Which of 9 crystals of space group P4/mmm that contain silver has a transverse speed of sound of 3.236 km/s, within 0.050 km/s? The transverse speed of sound is calculated with PET-OMat-S in UPET, one candidate at a time. Each candidate's mean atomic mass is known beforehand and given below.

```
candidate  mean atomic mass (u)
NiAg2Ru                      94
TiAgPt2                     136
CuAg2Rh                      96
Y2GaAg                       89
NiCu2Ag                      73
TiAl2Ag                      52
TiTaAg2                     111
Y2CoAg                       86
Al5AgWMo                     65
```

Earlier results for crystals of space group P4/mmm that contain silver show that those with a higher mean atomic mass mostly have a lower transverse speed of sound. This guides the choice. Start with Y2CoAg: 2.181 km/s. Below the target, so a lower mean atomic mass is needed: TiAl2Ag, at 52 u, gives 3.237 km/s. The answer is TiAl2Ag, at 3.237 km/s, found in two runs.